To find out at which pressure the mean nearest-neighbour distance of MoC (P6_3/mmc) equals 2.158 Å to within 0.001 Å, a series of LDA calculations was run in SIESTA. Only the settings 0, 4, 8 and 12 GPa were available for the runs.

Starting at 12 GPa, the calculation returns 2.151 Å.

Physics gives a clear hint here: pressure usually brings the atoms closer together. With the value too low, the next setting to try was 8 GPa, and it produced 2.158 Å. Since this result lies within the tolerance, the search was complete after two runs.